The question is at which pressure the volume per atom of TaNb4N5 (R-3m) reaches 10.69 Å³, within 0.02 Å³. Calculations with PBE in VASP answer it. Only the settings 0, 3, 6 and 12 GPa are available for runs.

A first calculation at 0 GPa yields 10.79 Å³. It is known that pressure lowers the volume per atom. The value reached so far is too high. The next run therefore uses 3 GPa. Its result is 10.69 Å³. The tolerance is met. The search is complete after two runs.